## Tuning the in-plane stress of SrTiO3 (I4/mcm) by biaxial strain in the (001) plane

Calculations with PET-OMat-S in UPET are used to determine the biaxial strain in the (001) plane at which SrTiO3 (I4/mcm) has an in-plane stress of 2.05 GPa, within 0.40 GPa. Calculations are available only at -1.5, -0.75, +0.75 and +1.5 %, so the question can be answered only for these settings.

The search begins at +1.5 %, where the result is 4.12 GPa.

As the result is too high and more stretching needs more tensile stress, the search moves to +0.75 %. That run gives 2.05 GPa. The result is close enough to the target value of 2.05 GPa, so the search ends after two runs.